**Adjusting the thickness of a film with (110) faces to obtain a target density of states near the Fermi level for W (bcc)**

To locate the thickness of a film with (110) faces giving a density of states near the Fermi level of 0.903 states/eV per atom (within 0.010 states/eV per atom) for W (bcc), a series of PBE calculations was run in VASP 6.6.1. The grid of settings comprised 4.5, 6.8, 9 and 11.3 Å only.

A first calculation was made at 9 Å and gave 0.761 states/eV per atom.
The result fell short of the target. With only one point available, the direction of change was unknown, and a further run at 4.5 Å gave 0.973 states/eV per atom.
The runs at 4.5 Å and 9 Å lay on either side of the target. The next calculation, at 6.8 Å, gave 0.909 states/eV per atom.
With this result inside the tolerance, the search ended.